Which of 12 films with (001) faces that contain chlorine has an electron affinity of 4.031 eV, within 0.100 eV? We calculate the electron affinity for one candidate at a time, with HSE06@PBE in GPAW. Before these calculations, all structures had been relaxed with PBEsol. Known band gap of the candidates, from earlier calculations:

```
candidate        crystal structure                     film  band gap (eV)
AgCl(001)                rock salt                   10.9 Å            2.6
Ba2Ca3Cl10(001)                  –  10 Å, Ba at the surface            5.3
Na3Li2Cl5(001)                   –  14 Å, Li at the surface            6.3
Na5Br2Cl3(001)                C2/m                   12.8 Å            5.7
BaCl2(001)                    Pnma                   18.7 Å            6.4
CsAgCl2(001)                     –  11 Å, Ag at the surface            4.3
GaCl2(001)                    Pnna                   14.2 Å            4.7
CdBiS2Cl(001)                 Pnma                    6.3 Å            2.1
Ca3Mg2Cl10(001)                  –  10 Å, Mg at the surface            6.4
Sr2Ca3Cl10(001)                  –  10 Å, Sr at the surface            6.0
LiCl(001)                rock salt                   12.8 Å            7.1
Cs2AgAuCl4(001)                  –  11 Å, Au at the surface            2.8
```

Among films with (001) faces that contain chlorine, a larger band gap has mostly gone with a smaller electron affinity in earlier results, and the choice follows this. We start with Ca3Mg2Cl10(001). Its electron affinity comes out as 2.132 eV. The value falls short, so we choose a smaller band gap. Cs2AgAuCl4(001), with 2.8 eV, gives 3.184 eV. Since the value is too low, we pick CdBiS2Cl(001), whose band gap is smaller at 2.1 eV. The result is 4.043 eV. This is the crystal that was looked for, and the search ends.